I search for the pressure that brings the lattice parameter a of Mg2Zn3O5 (R3m) to 3.229 Å ± 0.003 Å, calculating with SevenNet-0 in SevenNet. Available settings: 0, 2, 4, 6 and 8 GPa. Calculations at other settings are not possible.

At 0 GPa, the result is 3.277 Å. The value so far is too high. Since pressure usually shortens the lattice parameters, I moved to 2 GPa, which gives 3.260 Å. From a straight line through the last two points, the target lies at roughly 5.6 GPa. I use 6 GPa and get 3.230 Å. It matches the target of 3.229 Å within the tolerance. Search complete.